Here we go through 14 crystals of space group Cmmm that contain tellurium, calculating the volume per atom of one at a time with PET-OMat-S in UPET, until one reaches 33.4 Å³ within 0.8 Å³. We already know the mean atomic mass of all candidates. It is listed here.

```
candidate	mean atomic mass (u)
MoTe2O9	41
NbTeO	79
SnPb3Te4	156
Li3SbTe4	82
Mg4TeSeS2	46
FeTeO4	41
W2TeS6O3	61
TaTeO	108
Pb4TeSeS2	137
BiSbTe2O2	103
CdSn2Pb3Te4Se2	137
CdSn2Pb3Te6	145
Ge3SnTe4	106
SnTeO4	52
```

For crystals of space group Cmmm that contain tellurium, earlier results suggest that the mean atomic mass and the volume per atom tend to rise together. That helps in choosing which candidate to try.

1. The first candidate is BiSbTe2O2, and its volume per atom comes out as 24.3 Å³.
2. Too low, so we pick a higher mean atomic mass. For SnPb3Te4, with 156 u, we get 34.9 Å³.
3. From the last two results, a linear estimate suggests a mean atomic mass of about 148 u. We take CdSn2Pb3Te6, the nearest remaining crystal at 145 u, and get 33.6 Å³.

The search ends here, since this crystal is the one sought.